A wanted refractive index among crystals of space group I-42m: search notes

Question: which of the 8 crystals of space group I-42m has a refractive index of 2.387, within 0.020? I calculate the refractive index with r2SCAN+D3(BJ) in the unnamed plane-wave code, one candidate at a time.

I collect the band gap of each candidate from earlier calculations in the table below.

```
candidate   band gap (eV)
Zn2AlCuS4             2.3
MgCu2SiS4             2.2
Sc2CuAgS4             1.6
Al2CuAgS4             1.9
Zn2AlAgSe4            1.7
Zn2AlAgS4             2.5
Mg2AlAgS4             3.0
Ca2AlAgS4             2.5
```

I go by a trend from earlier results for crystals of space group I-42m: the ones with a larger band gap mostly have a lower refractive index.

I start with MgCu2SiS4: 2.466. Above target, so I go to Zn2AlAgS4, with a larger band gap of 2.5 eV, and get 2.329. Since the value is too low, I pick Zn2AlCuS4, whose band gap is smaller at 2.3 eV. Result: 2.394. It matches 2.387 within the tolerance, so this is the crystal I wanted.